How the share of Li replaced by Na can be chosen to give LiCl (rock salt) a required lattice parameter a

The task is to find the share of Li replaced by Na at which LiCl (rock salt) has a lattice parameter a of 5.43 Å, allowing a deviation of 0.02 Å. To do so, we perform calculations with PBEsol in Quantum ESPRESSO. The available settings are limited to 0, 25, 50, 75 and 100 %, and the answer must be sought among these.

To begin with, we try 75 %, and the result is 5.50 Å. The value is above the target, but one run alone does not show which way to move. A second run at 100 % yields 5.61 Å. If we draw a straight line through the last two runs, it meets the target at roughly 59 %. We therefore take the nearest available setting, 50 %, and obtain 5.38 Å. The results for 50 % and 75 % bracket the target of 5.43 Å, and there is no setting between them. Neither result lies within the tolerance. The best we can report is 50 %, which gives 5.38 Å, together with a linear estimate of about 60 % for the setting that would meet the target.

To close this part, the runs are shown once more in a single table, in the order in which they were done.

```
share replaced (%)  a (Å)
75                   5.50
100                  5.61
50                   5.38
```